In this protocol the effective hole mass of 13 crystals that contain gallium is calculated one crystal after the other with revPBE+D3(BJ) in CP2K until one of them reaches 0.35 mₑ within 0.03 mₑ. All calculations start from crystal structures that had been relaxed beforehand with PBEsol. For each candidate, the band gap is already known from previous calculations, as the table shows.

| candidate | structure | band gap (eV) |
|---|---|---|
| Al3GaInP5 | Imm2 | 1.5 |
| AlGa2In2P5 | R3m | 1.0 |
| AlGaIn2S6 | P-6m2 | 0.4 |
| Al3GaInSb5 | Imm2 | 0.7 |
| GaCu2BS4 | I-4 | 1.8 |
| GaInN2 | Cm | 0.6 |
| Al2Ga2InAs5 | I-4m2 | 0.7 |
| Al4GaInN6 | P3m1 | 1.6 |
| Al3GaInAs5 | Imm2 | 1.0 |
| Al4GaAs4P | R3m | 1.4 |
| GaCu2BTe4 | I-4 | 0.8 |
| SrGa2As2 | P2_1/c | 1.1 |
| LiGaTeS | R3m | 1.5 |

Earlier results for crystals that contain gallium show that those with a larger band gap mostly also have a larger effective hole mass, and this guides the choice of the next candidate.

For Al4GaAs4P, with which the search opens, the result is 0.24 mₑ. This is too low, so the next candidate should have a larger band gap. We choose Al4GaInN6, whose band gap is 1.6 eV, and obtain 0.78 mₑ. Since the result lies above the target, we turn to a crystal with a smaller band gap, namely Al3GaInP5 at 1.5 eV. It gives 0.32 mₑ. This crystal thus meets the target within the tolerance, which concludes the search after three runs.